The task is to find the pressure at which the static permittivity of MgZn2O3 (P-3m1) reaches 20.52, within 0.40. We answer this with PBE calculations in VASP. The available settings are 0, 3, 6, 9 and 12 GPa. Nothing in between can be computed.

At 0 GPa, our first calculation gives 21.74. The first run, at the outermost setting, gave a value that is too high. With that, the search can only move in one direction. Next comes 6 GPa, with a result of 17.85.

A straight line through the last two runs reaches the target at about 1.9 GPa. The nearest setting available is 3 GPa, which gives 19.52. The search ends without a match. The results for 0 GPa and 3 GPa, which sit next to each other, bracket the target of 20.52, yet both miss it by more than the tolerance. 3 GPa is closer, at 19.52, and a linear estimate puts the target at about 1.6 GPa.